This search covers 13 crystals that contain selenium. We seek a maximum zone-centre phonon frequency without LO shift of 312.7 cm⁻¹ within 7.0 cm⁻¹. Each candidate is calculated in turn with PET-OMat-S+D3(BJ) in UPET.

Earlier calculations give the volume per atom of each candidate:

| candidate | structure | volume per atom (Å³) |
|---|---|---|
| Sb4Te3Se3 | Pm | 29.273 |
| Sb4Te3Se3 | C2/m | 29.008 |
| Bi2Sb2Te3Se3 | Pm | 30.232 |
| LuAgTeSe | R3m | 24.771 |
| Hf2Sn2Se5S3 | Cm | 24.111 |
| Bi2Sb2Te5Se | P2/m | 31.804 |
| Ga2SeS | R3m | 22.893 |
| GaInSe2 | C2/m | 25.178 |
| HfSe2 | rutile | 25.543 |
| Hg5TeSe4 | I-4m2 | 30.626 |
| ZnAlCuSe3 | Cm | 21.789 |
| Mg3PbSe4 | P-43m | 28.983 |
| GeSnSe3S | P3m1 | 23.287 |

The choice follows a trend from earlier results for crystals that contain selenium: where the volume per atom is larger, the maximum zone-centre phonon frequency without LO shift is mostly lower.

A first calculation, for Mg3PbSe4, gives 279.6 cm⁻¹. Since this is too low, a crystal with a smaller volume per atom is taken next: HfSe2, with a volume per atom of 25.543 Å³, which gives 249.4 cm⁻¹. For HfSe2, the value went the wrong way. The volume per atom alone does not decide the result. We continue. Since the value is too low, we try Ga2SeS. Its volume per atom of 22.893 Å³ is smaller. The result is 327.1 cm⁻¹. By a straight line through the last two points, the target lies near a volume per atom of 23.384 Å³. We take GeSnSe3S, with 23.287 Å³, and obtain 326.4 cm⁻¹. Since the value is too high, we try LuAgTeSe. Its volume per atom of 24.771 Å³ is larger. The result is 152.2 cm⁻¹. A straight line gives about 23.404 Å³ for the volume per atom. Among the remaining crystals, Hf2Sn2Se5S3 (24.111 Å³) is nearest. The result is 310.2 cm⁻¹. The result is close enough to 312.7 cm⁻¹, so this is the crystal looked for.